# Finding a target band gap among crystals of space group Cmc2_1

We search 12 crystals of space group Cmc2_1 for a band gap of 1.06 eV, within 0.20 eV, calculating one candidate at a time with PBE in CP2K. The structures come from an earlier relaxation with PBEsol. The mean atomic mass is known for all candidates. The table collects it.

\begin{tabular}{lr}
\hline
candidate & mean atomic mass (u) \\
\hline
LiSnSb & 82.5 \\
Cs2LiVO4 & 48.5 \\
TaVO4 & 49.3 \\
HfSiO4 & 45.1 \\
LiSi2N3 & 17.5 \\
Y3GaO6 & 43.2 \\
GeSb2O5 & 49.5 \\
TaNb2N5 & 54.6 \\
Si3GeC2 & 30.2 \\
LaSbO4 & 54.1 \\
WP2 & 81.9 \\
NiPt3Si4 & 94.5 \\
\hline
\end{tabular}

Earlier results on crystals of space group Cmc2_1 point to a trend: where the mean atomic mass is higher, the band gap is mostly smaller. This trend guides the choice.

1. We begin the search with LiSi2N3 and obtain 5.33 eV.
2. Too high. A higher mean atomic mass should help, so we try TaNb2N5 (54.6 u) and get 0.94 eV.

That value matches the target, 1.06 eV, and the search ends after two runs.